**The biaxial strain in the (0001) plane at which ZrSnO3 (R3m) reaches a target volume per atom**

At which biaxial strain in the (0001) plane does the volume per atom of ZrSnO3 (R3m) come to 14.87 Å³? We accept results within 0.01 Å³. The calculations use PBE+D3(BJ)-ATM in the unnamed plane-wave code. Only the following settings are possible for the runs: -1, -0.5, 0, +0.5 and +1 %.

The first run is at 0 %. It gives 14.73 Å³. The value so far is too low. We know that stretching a crystal usually gives it more volume. So the next run used +1 %. It gave 14.87 Å³. So the target of 14.87 Å³ is met within the tolerance. It took two runs.